### Determining the biaxial strain in the (100) plane needed for a given minimum direct gap of HfWO5 (Pm)

Here the aim is to adjust the biaxial strain in the (100) plane until the minimum direct gap of HfWO5 (Pm) comes within 0.03 eV of 1.02 eV. Each run is a calculation with PBE in CP2K 2026.2. It should be kept in mind that runs are possible at 0, +1, +2 and +3 % and at no other settings.

A first calculation is made at +2 %. The result is 0.62 eV. Because the value is too low and one run gives no sense of direction, we make a second run, at +3 %. This gives 0.44 eV.

A straight line through the last two results reaches the target at about -0.2 %. The nearest available setting is 0 %, which gives 1.01 eV. With this result the target is met within the tolerance. In total the search required three runs.